Setting the lattice parameter b of MgCdHF3 (Cmcm) by adjustment of pressure

The task is to determine the pressure at which the lattice parameter b of MgCdHF3 (Cmcm) reaches 6.5138 Å, within 0.0200 Å. This is addressed by calculations with PET-OMat-S in UPET. Calculations are available only at the following settings: 0, 3, 6, 9 and 12 GPa.

The first run, at 0 GPa, gives 6.6502 Å. With the result too high, the next setting is chosen on the side indicated by physics: pressure usually shortens the lattice parameters. The run at 6 GPa returns 6.4138 Å. Drawing a straight line through the two most recent results gives an estimate of about 3.5 GPa. At 3 GPa, the nearest setting available, the value is 6.5198 Å. This is within the tolerance of the target, and the search ends.

The table below lists each run described above, in the order performed.

| pressure (GPa) | b (Å) |
|---|---|
| 0 | 6.6502 |
| 6 | 6.4138 |
| 3 | 6.5198 |